# Finding the pressure that gives VInSnC (P3m1) the wanted volume per atom

We look for the pressure at which VInSnC (P3m1) has a volume per atom of 19.69 Å³, within 0.03 Å³, and run PBE calculations in GPAW to find it. We can run the calculations only at 0, 0.5, 1, 1.5 and 2 GPa.

We begin with 0 GPa, which gives 20.07 Å³. The current value is too high. Physics tells us that pressure lowers the volume per atom. On that basis we pick 0.5 GPa next and get 19.87 Å³. A straight line through the last two points meets the target at roughly 0.95 GPa. At 1 GPa, the nearest setting, we get 19.69 Å³. This lies within the tolerance, so the search stops here after three runs.